We look for the biaxial strain in the (010) plane that brings the band gap of YScSi2O7 (C2) to 4.62 eV, with a tolerance of 0.01 eV. The calculations use PBEsol as implemented in GPAW. Runs can be carried out at 0, +1, +2 and +3 % but not in between or beyond these settings.

The first run, at 0 %, gives 4.74 eV. Next came +1 %, which gave 4.71 eV. It was chosen because the first run, made at the outermost setting, had produced a value that was too high, leaving only the settings on one side. The step helped, though not enough. Continuing to +2 % gives 4.62 eV. The result falls within the tolerance, which completes the search in three runs.